Which of 16 crystals of space group Pm has a formation energy of -0.752 eV/atom, within 0.100 eV/atom? We calculate the formation energy with MACE-MPA-0+D3(BJ) in MACE 0.3.16, one candidate at a time.

The starting point is the mean nearest-neighbour distance of each candidate, which earlier calculations supply as follows.

\begin{tabular}{lr}
\hline
candidate & mean nearest-neighbour distance (Å) \\
\hline
W3MoTe2Se2S4 & 2.48 \\
Sc3SbTe4Se2 & 2.81 \\
Al2GaBP4 & 2.18 \\
GaInSeS & 2.48 \\
W3MoSe4S4 & 2.45 \\
Hf2TiPb3O9 & 2.07 \\
Al2GaBAs4 & 2.29 \\
Zn5Ge3O8 & 1.92 \\
Al2Ga2InP5 & 2.37 \\
Al2GaBSb4 & 2.48 \\
Si2GeN4 & 1.75 \\
Na2C2SN2O & 1.55 \\
Nb2SbAsO8 & 1.90 \\
Mg2CdSn5O8 & 2.11 \\
MgZn2GaInO6 & 1.98 \\
Al3GaO6 & 1.88 \\
\hline
\end{tabular}

Within crystals of space group Pm, a crystal with a larger mean nearest-neighbour distance mostly also has a higher formation energy, according to earlier results. The choice of the next candidate rests on this.

The search starts with MgZn2GaInO6. Its formation energy is -1.927 eV/atom.

Since the result falls short of the target, the next candidate has a larger mean nearest-neighbour distance. We take W3MoSe4S4 (2.45 Å) and find -0.780 eV/atom.

Here the result agrees with the target of -0.752 eV/atom, which identifies this crystal as the one sought.